This section determines the biaxial strain in the (0001) plane at which SiO2 (P3_121) has an in-plane stress of 1.51 GPa, to within 0.20 GPa, using PBEsol calculations in VASP. Only a fixed set of settings could be run, namely -2.4, -1.2, +1.2 and +2.4 %.

I began at +1.2 %, which gave 0.85 GPa.

It is known that more stretching needs more tensile stress. Because the current value was too low, this pointed to +2.4 % as the next setting, and the run there gave 1.64 GPa. With this value inside the tolerance, I ended the search, having made two runs.